On the biaxial strain in the (001) plane required for a given density in MnS2 (Pnnm)

The aim is to find the biaxial strain in the (001) plane at which MnS2 (Pnnm) has a density of 4.42 g/cm³, to within 0.02 g/cm³. Calculations were carried out with PBE in CP2K. Runs can be carried out at 0, +1.5, +3 and +4.5 % and at no other settings.

A first calculation at 0 % gives a value of 4.53 g/cm³. So far the value is too high. It is known that stretching a crystal usually lowers its density. The search therefore continues with +3 %, and the result is 4.30 g/cm³.

The last two runs, joined by a straight line, point to approximately +1.4 %. At +1.5 %, the closest available setting, the value is 4.42 g/cm³. The tolerance is satisfied with this run, which concludes the search after three runs.